Selecting from crystals that contain aluminium by minimum direct gap

The minimum direct gap should be 1.1 eV, within 0.1 eV. Candidates: 10 crystals that contain aluminium, calculated in turn with r2SCAN in VASP. Structures were relaxed beforehand with PBEsol. Candidates with their known mean atomic mass:

| candidate | mean atomic mass (u) |
|---|---|
| Al6Sb5As (Pm) | 70 |
| BaAl2Te4 (I422) | 100 |
| MgAlGa3CdS8 (R3m) | 45 |
| NbAlO4 (P2_1) | 31 |
| GaAlN2 (Pmc2_1) | 31 |
| Al2GaInS6 (P-3m1) | 43 |
| KAlMo2O8 (P-3m1) | 32 |
| TaAlO4 (I4_1md) | 45 |
| LaAlO3 (Imma) | 43 |
| Al3SbAsP (Cm) | 51 |

Among crystals that contain aluminium, a higher mean atomic mass has mostly gone with a smaller minimum direct gap in earlier results. The search uses this to pick candidates.

The first candidate is TaAlO4. Its minimum direct gap comes out as 3.2 eV.

Too high, so a crystal with a higher mean atomic mass is next: Al6Sb5As (mean atomic mass 70 u). It gives 1.1 eV.

That is within the tolerance around the target of 1.1 eV, so this crystal is the answer. The search took two runs.